Pressure needed to reach a target Fermi velocity in YNbCoAu (Amm2)

The task is to find the pressure at which YNbCoAu (Amm2) has a Fermi velocity of 3.392 ×10⁵ m/s, to within 0.005 ×10⁵ m/s. The calculations use PBEsol in GPAW 26.7.0. Keep in mind that runs exist only for 0, 3, 6 and 12 GPa, so the answer must be one of these settings.

The first run, at 0 GPa, gives 3.440 ×10⁵ m/s.

The search began at one boundary of the settings, where the value proved too high. Moving to the only side left, it tries 6 GPa and finds 3.394 ×10⁵ m/s.

This meets the target within the tolerance, and the search stops after two runs.